This entry tracks a search over biaxial strain in the (0001) plane for GaAlN2 (P3m1). The target is a volume per atom of 11.457 Å³ within 0.030 Å³, and each run uses PBE in Quantum ESPRESSO 7.5. Of all possible settings, only 0, +1.2, +2.4 and +3.6 % can be used in a run.

The search starts at 0 %, which gives 11.225 Å³. Result too low at this point. It is known that stretching a crystal usually gives it more volume. Following that, +2.4 % was tried and gave 11.666 Å³. Drawing a straight line through the two latest results puts the target at about +1.3 %, so +1.2 % is used as the nearest available setting. Result: 11.444 Å³. That is within tolerance, so the search stops here.

Runs so far, in chronological order:

```
strain (%)  volume per atom (Å³)
0                         11.225
2.4                       11.666
1.2                       11.444
```